We go through 10 crystals of space group Pmm2 that contain phosphorus one at a time, computing the density with SevenNet-0 in SevenNet, until one lands within 0.09 g/cm³ of 5.60 g/cm³. Known beforehand for all candidates, the mean atomic mass is:

```
candidate,mean atomic mass (u)
ScAlAsP,44
AlGaIn2P4,56
In4PN3,67
Al2InBSb2P2,61
Al2InBSbP3,49
Al4SbAsP2,46
Al3BAs2P2,38
Lu2Ga2SbAsP2,94
GaInAsP,73
AlGa3Sb2P2,68
```

For crystals of space group Pmm2 that contain phosphorus, earlier results link a higher mean atomic mass to a higher density in most cases. That guides which candidate comes next.

1. Al3BAs2P2 goes first, with a density of 3.24 g/cm³.
2. Too low. We pick GaInAsP with a higher mean atomic mass of 73 u and obtain 4.85 g/cm³.
3. A straight line through the last two results puts the target at a mean atomic mass of about 89 u. Of the candidates left, Lu2Ga2SbAsP2 comes nearest (94 u) and gives 5.58 g/cm³.

The result meets the target of 5.60 g/cm³, so this crystal is the answer.